Calculations with r2SCAN in VASP 6.6.1, done one candidate at a time, are used to find which of 12 crystals of space group Fmm2 has a band gap of 0.72 eV within 0.07 eV.

Below, the formation energy of each candidate is given as found in earlier calculations.

| candidate | formation energy (eV/atom) |
|---|---|
| TiTaNbAl9 | −0.4351 |
| Al3Cu2Rh | −0.3256 |
| TaW3Mo | −0.0515 |
| Cs2AgAuBr3Cl3 | −1.2535 |
| Cs4Si3Se3 | −0.6017 |
| Cs2PtBr3F3 | −1.8181 |
| CoNi12PdPt2 | −0.0089 |
| Cs2PtI3F3 | −1.6659 |
| GaAgHg2Se2S2 | −0.3955 |
| Cs2PtCl3F3 | −1.9223 |
| Cu2HgSiSe2S2 | −0.4219 |
| Tl4SeS3 | −0.3360 |

Earlier results for crystals of space group Fmm2 show that those with a higher formation energy mostly have a smaller band gap. This guides the choice among the candidates. Cs2PtBr3F3 comes first. Its band gap is 1.75 eV. Too high a value calls for a higher formation energy. The candidate Cs4Si3Se3, with −0.6017 eV/atom, is calculated next and gives 0.00 eV. From a linear estimate the target lies near a formation energy of −1.1022 eV/atom. Among the candidates left, Cs2AgAuBr3Cl3 at −1.2535 eV/atom is closest. It returns 0.61 eV. With the result too low, Cs2PtI3F3 is chosen for its lower formation energy of −1.6659 eV/atom. It returns 0.67 eV. This crystal matches the target of 0.72 eV and is the one that was looked for. The search ends after four runs.